For Zn2SeS (P-4m2), we look for the share of S replaced by Te that gives a density of 5.244 g/cm³ within 0.040 g/cm³. Each run is a calculation with Stillinger-Weber in LAMMPS. Calculations can be carried out only at the following settings: 0, 33.3, 66.7 and 100 %.

Starting at 33.3 %, the value comes out as 4.977 g/cm³. Too low so far. To find out which way the value moves, we try 0 % and obtain 4.673 g/cm³. The last two runs suggest, by a linear estimate, a setting of about 63 %. The closest one available is 66.7 %, and it yields 5.237 g/cm³. This result lies within the tolerance of the target, and the search ends here.

The table below lists all runs described above, in the order in which they were carried out.

```
share replaced (%)	density (g/cm³)
33.3	4.977
0	4.673
66.7	5.237
```